A crystal with an effective hole mass of 2.7 mₑ, within 0.1 mₑ, is sought among 12 crystals of four elements. One candidate at a time is calculated with PBE in VASP. For each candidate, the band gap has been calculated before. These values are summarised in the table that follows.

| candidate | band gap (eV) |
|---|---|
| Mg2Cd3Hg3S8 (P222) | 0.88 |
| ScAlIn2N4 (P3m1) | 0.91 |
| AlGaIn4P6 (Cm) | 0.85 |
| Hf2TiSiO8 (Cmm2) | 2.10 |
| CsRbSb4S8 (P1) | 1.41 |
| CsInSO (Pmm2) | 0.30 |
| MgZn3Si4N8 (P1) | 3.27 |
| MgZnCd2Se4 (Pm) | 1.00 |
| Mg5TeSe2S2 (R3m) | 1.34 |
| ZrIn2SnO6 (R32) | 1.26 |
| BeAlGaO4 (P2_1/m) | 3.35 |
| TiTaAlO6 (P4_2nm) | 1.97 |

For crystals of four elements, earlier results link the band gap to the effective hole mass. Those with a larger band gap mostly have a larger effective hole mass. The search makes use of this trend.

The first candidate is CsInSO, with an effective hole mass of 1.2 mₑ. Too low a result calls for a larger band gap. The candidate TiTaAlO6, at 1.97 eV, gives 2.0 mₑ. This result is too low, so the next candidate should have a larger band gap. It is Hf2TiSiO8, with a band gap of 2.10 eV, and gives 2.4 mₑ. The value lies below the target. The next choice is MgZn3Si4N8, with a larger band gap of 3.27 eV. It gives 1.1 mₑ. The rule of thumb fails for MgZn3Si4N8, whose result moved away from the target. The band gap does not account for everything. Since the value is too low, BeAlGaO4 is taken next for its larger band gap of 3.35 eV. The result is 2.7 mₑ. This value is within the tolerance. The search ends with this crystal, after five runs.